The task in this exercise is to find the share of N replaced by C that brings the lattice parameter a of InN (wurtzite) to 3.6054 Å, to within 0.0030 Å, using MACE-MPA-0 as implemented in MACE 0.3.16. Calculations are available only at the following settings: 0, 5.56, 12.5 and 25 %.

We begin at 0 % and obtain 3.5921 Å.

Since the opening run sat at an end of the available settings and fell short of the target, the search can move in one direction only. The next candidate is 5.56 %, which yields 3.5947 Å.

Drawing a straight line through the last two points gives an estimate of about 28.4 %. We run the nearest setting, 25 %, and get 3.6150 Å.

From a linear estimate based on the last two results, the target lies near 15.8 %. At 12.5 %, the closest setting, the result is 3.5980 Å.

Since 12.5 % and 25 % are neighbours and their results straddle 3.6054 Å without either falling within the tolerance, no available setting fits. The best we can do is 12.5 %, at 3.5980 Å. Drawing a straight line between the two results, the target is reached at about 17.9 %.